## Finding the pressure that gives In2TeS (Ima2) a target density

For In2TeS (Ima2), I need the pressure that brings the density to 5.98 g/cm³, within 0.03 g/cm³. The runs use PBE in CP2K. Only 0, 1, 2, 3 and 4 GPa can be computed, so I stay with those.

I begin with 0 GPa and get 5.27 g/cm³. Current result: too low. Because pressure raises the density, the next setting is 1 GPa. It gives 5.50 g/cm³. Drawing a straight line through the last two results, I expect the target at about 3.1 GPa. At 3 GPa, the nearest setting, the result is 5.88 g/cm³. Closer, not there yet. I continue to 4 GPa and get 6.04 g/cm³. The search ends without a match. 3 GPa and 4 GPa are neighbouring settings whose results bracket 5.98 g/cm³, yet both miss the tolerance. I keep 4 GPa as the closest, at 6.04 g/cm³. Interpolating linearly, 5.98 g/cm³ would be reached at about 3.6 GPa.